The aim is to find, among 10 crystals of space group Cm, a crystal whose effective electron mass is 0.50 mₑ, to within 0.02 mₑ. Candidates are calculated one after the other using r2SCAN in VASP.

From earlier calculations, the candidates have the following values of minimum direct gap.

| candidate | minimum direct gap (eV) |
|---|---|
| AlGa2In3Sb6 | 0.3 |
| GaB4As5 | 1.0 |
| Sc3AlB2N6 | 2.6 |
| ScGa3O6 | 3.5 |
| Mg2CdGeO4 | 1.3 |
| LaAl2Bi5O12 | 3.2 |
| Y2ScGaN4 | 1.7 |
| Zr2Sn2SeS7 | 0.6 |
| AlInAsP | 1.6 |
| ZrHfGe2O8 | 4.5 |

Among crystals of space group Cm, a larger minimum direct gap has mostly gone with a larger effective electron mass in earlier results. That is a useful guide for picking the next candidate. First up is Zr2Sn2SeS7, with a result of 0.32 mₑ. Since the result is below the target, a crystal with a larger minimum direct gap comes next. Mg2CdGeO4, at 1.3 eV, gives 0.50 mₑ. The result falls within the tolerance, so this crystal is the answer and no more candidates need checking.